**Screening crystals of space group Amm2 for a target minimum direct gap**

This search targets a minimum direct gap of 3.76 eV, within 0.10 eV, among 15 crystals of space group Amm2. Each candidate is calculated separately with r2SCAN in the unnamed code.

For each candidate, the formation energy is known from earlier calculations and is listed below.

| candidate | formation energy (eV/atom) |
|---|---|
| Al4As3P | −0.66 |
| AlGa2InAs4 | −0.46 |
| NbGaPb2O6 | −2.06 |
| MgZnCd2Te4 | −0.68 |
| Al2In2SbP3 | −0.41 |
| Zr2TiPb3O9 | −2.65 |
| Sr2NbBiO6 | −2.57 |
| AlGa3P4 | −0.58 |
| TaSn2BiO6 | −1.79 |
| MgZnGe4O10 | −1.87 |
| NbPb2BiO6 | −1.78 |
| Al4SiSnO10 | −2.87 |
| CsLaZr2O6 | −3.43 |
| Mg2ZnHgO4 | −1.83 |
| Mg2ZnCdO4 | −2.08 |

Guided by earlier results for crystals of space group Amm2, in which the minimum direct gap is mostly smaller where the formation energy is higher, the search proceeds accordingly.

1. Starting with AlGa3P4, we obtain a minimum direct gap of 1.92 eV.
2. The result falls short of the target. We turn to Mg2ZnCdO4, whose formation energy is lower at −2.08 eV/atom, and obtain 2.05 eV.
3. To raise the result, the search moves to a lower formation energy with CsLaZr2O6 (−3.43 eV/atom), which gives 3.81 eV.

After three runs, this crystal is identified as the one sought.